This page records a search among 16 crystals of four elements for a maximum zone-centre phonon frequency without LO shift of 661.24 cm⁻¹ (tolerance 20.00 cm⁻¹). Calculations were done one by one with r2SCAN in the unnamed code.

I collected the mean nearest-neighbour distance of the candidates from earlier calculations in this table:

```
candidate           mean nearest-neighbour distance (Å)
Sr6SeCN2 (P4/mmm)                                  2.70
Mg2CdSeS2 (Cmc2_1)                                 2.49
Zr2HfTiN4 (P4/mmm)                                 2.25
Be4CdSe2S3 (R3m)                                   2.16
Ca2LaTaO6 (C2/m)                                   2.10
KLaTi2O6 (P4/mmm)                                  2.10
ZnCu2GeTe4 (I-42m)                                 2.58
ThNaCuS3 (Cmcm)                                    2.51
Al4SbAsP2 (Cm)                                     2.42
Zn2AlAgSe4 (I-42m)                                 2.44
SiGe2SnO8 (Pmmm)                                   1.86
ScAl2InO6 (P-3m1)                                  1.92
Ca2ScBiO6 (R-3)                                    2.13
Al2In2AsP3 (Amm2)                                  2.44
AlGaCu2Te4 (I-4)                                   2.59
NaTi2BiO6 (R3)                                     1.96
```

I chose the next candidate using a trend from earlier results for crystals of four elements: where the mean nearest-neighbour distance is larger, the maximum zone-centre phonon frequency without LO shift is mostly lower. I started with ScAl2InO6, which gives 794.68 cm⁻¹. To bring the value down I chose Ca2LaTaO6, with a larger mean nearest-neighbour distance (2.10 Å). It gives 774.21 cm⁻¹. That is too high, so next is a crystal with a larger mean nearest-neighbour distance: Zr2HfTiN4, with 2.25 Å. It gives 546.26 cm⁻¹. From a linear estimate over the last two runs, the mean nearest-neighbour distance should be about 2.17 Å. The closest remaining candidate is Be4CdSe2S3 at 2.16 Å, which gives 641.02 cm⁻¹. A straight line through the last two results puts the target at a mean nearest-neighbour distance of about 2.14 Å. The nearest candidate left is Ca2ScBiO6 (2.13 Å), and it gives 694.40 cm⁻¹. After five runs, the search ends without a match. Going by the results so far and the rule I used to pick candidates, the crystal I am after should have a mean nearest-neighbour distance between 2.13 Å and 2.16 Å, but none of the untried candidates falls in that range. The closest I got was Be4CdSe2S3, at 641.02 cm⁻¹.